Finding the strain along [100] under uniaxial stress that gives LaScTa2O8 (Cm) a chosen uniaxial stress

Which strain along [100] under uniaxial stress gives LaScTa2O8 (Cm) a uniaxial stress of −2.053 GPa, within 0.200 GPa? We answer this with MACE-MPA-0 calculations in MACE. We treat the settings as a discrete list: -2, -1, +1 and +2 %. A run at any value outside this list is not possible.

At −1 %, our first run yields −1.060 GPa. The value so far is too high. Since more stretching needs more tensile stress, we move to −2 %, which gives −2.161 GPa. The result matches −2.053 GPa within the tolerance, which ends the search. Exactly −2.053 GPa corresponds, by interpolation between the runs, to about −1.90 %.